Screening crystals of space group P6_3/mmc for a target volume per atom

We search 13 crystals of space group P6_3/mmc for a volume per atom of 14.8 Å³, within 0.9 Å³, with one PBE calculation in Quantum ESPRESSO 7.5 per candidate. The table gives the known mean atomic mass of each candidate.

| candidate | mean atomic mass (u) |
|---|---|
| LiH | 3.97 |
| V2AlC | 35.22 |
| AlCuO2 | 30.63 |
| HfMo2N3 | 68.74 |
| Li3P | 12.95 |
| AsTe | 101.26 |
| V2GaP | 50.65 |
| SiO2 | 20.03 |
| Ni2Si | 48.49 |
| La | 138.91 |
| La2Sn | 132.18 |
| CoAgO2 | 49.70 |
| BaVS3 | 56.89 |

Previous results for crystals of space group P6_3/mmc link a higher mean atomic mass mostly to a larger volume per atom, and the choice is based on this.

AlCuO2 comes first and gives 10.3 Å³. This is too low, so a crystal with a higher mean atomic mass follows: V2GaP (50.65 u), which gives 14.8 Å³. This is the crystal sought, and the search ends.